Using PBEsol in VASP 6.6.1, we look for a crystal with a maximum zone-centre phonon frequency without LO shift of 225.1 cm⁻¹, within 30.0 cm⁻¹, among 11 crystals that contain yttrium. The candidates are calculated one by one. From earlier calculations we already know the mean nearest-neighbour distance of every candidate. Here they are:

| candidate | structure | mean nearest-neighbour distance (Å) |
|---|---|---|
| Y3Mg2Sn | P-3m1 | 3.1555 |
| YAuPb | half-Heusler | 2.9167 |
| YTaO4 | C2/c | 1.9662 |
| YAlO3 | P3m1 | 1.9638 |
| YInN2 | P4/mmm | 2.3847 |
| YGa | Cmcm | 2.8001 |
| YScAl2N4 | P4mm | 1.9951 |
| YTaO4 | I4_1/a | 1.9590 |
| YAl2GaN4 | P3m1 | 1.9469 |
| YAlGa2N4 | Pm | 1.9416 |
| LaYTe3 | P3m1 | 3.1166 |

Earlier results tell us something useful here: among crystals that contain yttrium, the maximum zone-centre phonon frequency without LO shift is mostly lower when the mean nearest-neighbour distance is larger. The choice of candidates follows this trend.

Starting with LaYTe3, we get a maximum zone-centre phonon frequency without LO shift of 157.0 cm⁻¹. Too low. Next is YGa, whose mean nearest-neighbour distance is smaller, at 2.8001 Å. Its result is 204.8 cm⁻¹. That is close enough to the target of 225.1 cm⁻¹, so the search ends with this crystal after two runs.